# Tuning of the maximum zone-centre phonon frequency without LO shift of GaInO3 (P6_3/mmc) by strain along [0001] under uniaxial stress

Sought is the strain along [0001] under uniaxial stress at which GaInO3 (P6_3/mmc) has a maximum zone-centre phonon frequency without LO shift of 642.15 cm⁻¹, within 1.00 cm⁻¹. Calculations with PBEsol in VASP 6.6.1 are used. Results can be obtained at 0, +0.5, +1 and +1.5 % and at no intermediate or additional settings.

At 0 %, a value of 648.44 cm⁻¹ is obtained.

With the end of the range already tried and found too high, the remaining settings all lay on one side. Of these, +0.5 % was chosen next. It gave 642.10 cm⁻¹.

The target of 642.15 cm⁻¹ is thus met within the tolerance, and the search is concluded after two runs.

From interpolation between the runs, about +0.496 % would give exactly 642.15 cm⁻¹.